The aim is the share of Te replaced by P giving AuTe2I (Pmma) a volume per atom of 30.09 Å³, within 0.20 Å³, found by PBE calculations in VASP. The computed data cover only the settings 0, 25, 50, 75 and 100 %.

The search starts at 50 %, with 29.75 Å³. As the value is too low and the trend unknown, a second run at 25 % yields 30.63 Å³. Between the neighbouring settings 25 % and 50 %, the result passes 30.09 Å³, but neither setting comes within the tolerance. 50 % comes closest, with 29.75 Å³. A linear estimate puts the target at about 40 %.